I ask at which pressure the Debye temperature of Al (fcc) reaches 530 K, within 5 K, and answer it with PET-OMAD-S calculations in UPET 0.3.1. Only the settings 0, 2.5, 5 and 10 GPa are open to calculation.

A first calculation at 0 GPa yields 482 K.

I began at an extreme setting, and the value came out too low. That leaves the settings on a single side, and of these I take 5 GPa next. The result is 531 K.

With this value inside the tolerance, the search is complete after two runs.